### Finding the biaxial strain in the (10-10) plane that sets the mean nearest-neighbour distance of Si5Ge7 (P3m1)

Worked exercise: using r2SCAN in GPAW 26.7.0, determine the biaxial strain in the (10-10) plane for which the mean nearest-neighbour distance of Si5Ge7 (P3m1) equals 2.358 Å to within 0.003 Å. It should be borne in mind that the computations are limited to -3, -1.5, 0, +1.5 and +3 %.

The first run, at -1.5 %, gives 2.381 Å. Our value is too high at this stage. Since stretching a crystal usually moves its atoms apart, the next setting to try is -3 %, and it gives 2.359 Å. That result is close enough to the target of 2.358 Å, and the search ends after two runs.